## ZnBeTeSe (R3m): finding the strain along [0001] under uniaxial stress that gives the wanted band gap

The task: find the strain along [0001] under uniaxial stress at which ZnBeTeSe (R3m) has a band gap of 1.34 eV, within 0.01 eV. We use PBEsol in GPAW 26.7.0 for each run. Pick from 0, +1, +2 and +3 %. Those are the only settings we can run.

At 0 %, the first run gives 1.43 eV. Since the first setting was at the end of the list and gave a value that is too high, the remaining settings all lie on one side. We take +2 %. The result is 1.38 eV.

Using a straight line through the last two runs, we expect the target near +3.6 %. The closest setting is +3 %, and it gives 1.33 eV. Good, that is within the tolerance. No more runs are needed.